Calculations with PBEsol in Quantum ESPRESSO were used to find the share of Sr replaced by Ca that brings the entropy at 298 K of SrSe (rock salt) to 39.69 J/(K·mol of atoms) within 0.30 J/(K·mol of atoms). Within this data set, the setting takes the values 0, 25, 75 and 100 % only.

The first run, at 75 %, gives 36.64 J/(K·mol of atoms). This is below the target. A single run does not show which direction to take, so a second run was made at 0 %, giving 40.59 J/(K·mol of atoms).

From a straight line through the previous two runs, the target is expected at about 17 %. The next run was therefore made at 25 % and gives 39.55 J/(K·mol of atoms). With this result inside the tolerance, the search is complete. It required three runs.